Which of 8 crystals of space group C2/m has an effective electron mass of 0.151 mₑ, within 0.020 mₑ? To find out, the effective electron mass was calculated for one candidate after another with LDA in SIESTA. The geometries come from an earlier relaxation with r2SCAN+D3(BJ). The following table shows the band gap of each candidate, which was obtained in earlier calculations.

<table>
<tr><th>candidate</th><th>band gap (eV)</th></tr>
<tr><td>BiI</td><td>0.628</td></tr>
<tr><td>BiSbSe3</td><td>0.302</td></tr>
<tr><td>PtSn2Se2S4</td><td>0.449</td></tr>
<tr><td>Hg3Bi2S2Cl8</td><td>2.884</td></tr>
<tr><td>Pt2Sn3S10</td><td>1.222</td></tr>
<tr><td>Ga3Te2S</td><td>0.908</td></tr>
<tr><td>PtSn2S6</td><td>1.129</td></tr>
<tr><td>Zr4HfPtS12</td><td>0.790</td></tr>
</table>

The choice of candidates was guided by earlier results for crystals of space group C2/m, in which a larger band gap is mostly accompanied by a larger effective electron mass.

The search started with PtSn2Se2S4, giving an effective electron mass of 0.316 mₑ. As this is too high, a crystal with a smaller band gap was needed, and BiSbSe3, at 0.302 eV, gives 0.135 mₑ. The result is within the tolerance of the target, which means this is the crystal being looked for. The search took two runs.